I want the biaxial strain in the (001) plane at which BAs (zinc blende) has a density of 4.97 g/cm³, to within 0.02 g/cm³. To find it, I run PET-OMat-S calculations in UPET 0.3.1. For the calculations, I am limited to -1.5, 0, +1.5 and +3 %.

The first run, at 0 %, gives 5.09 g/cm³. So far the value is too high. From physics, stretching a crystal usually lowers its density. I therefore continue with +1.5 %, and the result is 4.98 g/cm³. That is close enough to the target of 4.97 g/cm³, and I stop.